Control of density in LiNbO3 (R3c) by strain along [11-20] under uniaxial stress

The aim is to find the strain along [11-20] under uniaxial stress that brings the density of LiNbO3 (R3c) to 4.701 g/cm³ with a tolerance of 0.005 g/cm³. Calculations are carried out at the PBEsol level in VASP. No settings other than -2, -1, 0, +1 and +2 % were included in the calculations.

An initial run at +2 % yields 4.621 g/cm³.
The present value is too low. Because stretching a crystal usually lowers its density, the appropriate next setting is 0 %, and this yields 4.673 g/cm³.
The last two runs, joined by a straight line, indicate a setting of about -1.1 %. The nearest available choice is -1 %, returning 4.698 g/cm³.
The result agrees with 4.701 g/cm³ to within the tolerance, so the search ends here, after three runs in total.

The runs described above are listed below in the order in which they were carried out.

```
strain (%),density (g/cm³)
2,4.621
0,4.673
-1,4.698
```